Among 10 crystals of space group R3, a minimum direct gap of 3.04 eV (tolerance 0.20 eV) is sought. Each candidate is calculated in turn with PW91 using ABINIT 10.8.3. Before these calculations, all structures were relaxed with PBEsol.

Known values of mean atomic mass for the candidates:

| candidate | mean atomic mass (u) |
|---|---|
| Sr2CaGa3Ge3H3 | 53.8 |
| LuAl3O6 | 35.2 |
| Li7SbO6 | 19.0 |
| Li7TaO6 | 23.3 |
| V2AgHO6 | 30.7 |
| Al3InO6 | 29.2 |
| Y3AlO6 | 39.0 |
| Sr2CaGa3Sn3H3 | 65.3 |
| Sr2CaGa3Si3H3 | 42.6 |
| Al3GaO6 | 24.7 |

For crystals of space group R3, previous results link a higher mean atomic mass to a smaller minimum direct gap in most cases, which informs the next choice.

For Sr2CaGa3Sn3H3, the first candidate, the minimum direct gap comes out as 0.64 eV. To bring the value up, Sr2CaGa3Ge3H3 is taken next, with a lower mean atomic mass of 53.8 u. It gives 0.64 eV. This is too low, so the next candidate has a lower mean atomic mass: LuAl3O6, with 35.2 u. It gives 5.30 eV. Joining the last two results by a straight line, the target corresponds to a mean atomic mass near 44.2 u. Next is Sr2CaGa3Si3H3, at 42.6 u, giving 0.93 eV. From the last two points, a linear estimate points to a mean atomic mass of roughly 39.0 u. Y3AlO6, with 39.0 u, is the nearest candidate left. Its result is 4.80 eV. The search stops here with no match. For the mean atomic mass, the results so far and the search rule give a range of 39.0 u to 42.6 u, which contains no untried candidate. In total, five runs were made, and the closest was Y3AlO6 with 4.80 eV.